Pressure as a control on the minimum direct gap of Mg4Ga2O7 (P6_3/mmc)

At which pressure does the minimum direct gap of Mg4Ga2O7 (P6_3/mmc) come to 3.34 eV, within 0.03 eV? Calculations with r2SCAN+rVV10 in VASP are used to answer this. The crystal structures had been relaxed with PBEsol before these calculations. The available settings were limited to 0, 4, 8 and 16 GPa.

Starting at 4 GPa, the calculation gives 3.51 eV. Since the value is above the target and a single run gives no direction, a second run follows at 16 GPa, giving 3.90 eV. Drawing a straight line through the last two results puts the target at about -1.2 GPa. Of the available settings, 0 GPa is nearest, and it gives 3.35 eV. This is within the tolerance, and the search ends after three runs.

In the table below, the runs described so far are listed in the order in which they were carried out.

```
pressure (GPa)  minimum direct gap (eV)
4                                  3.51
16                                 3.90
0                                  3.35
```